**Tuning the density of SiGe3 (P-4m2) by strain along [001] under uniaxial stress**

We search for the strain along [001] under uniaxial stress that brings the density of SiGe3 (P-4m2) to 4.56 g/cm³. The tolerance is 0.01 g/cm³. All runs use MS2 in GPAW. The runs are limited to 0, +1.5, +3 and +4.5 %.

We start at 0 %. The result is 4.63 g/cm³. The current value is too high. The next setting follows from physics, because stretching a crystal usually lowers its density. We choose +1.5 %. It yields 4.59 g/cm³.

The last two runs, joined by a straight line, hit the target near +2.6 %. The closest available setting is +3 %, which gives 4.56 g/cm³. This is close enough to the target of 4.56 g/cm³. The search is complete.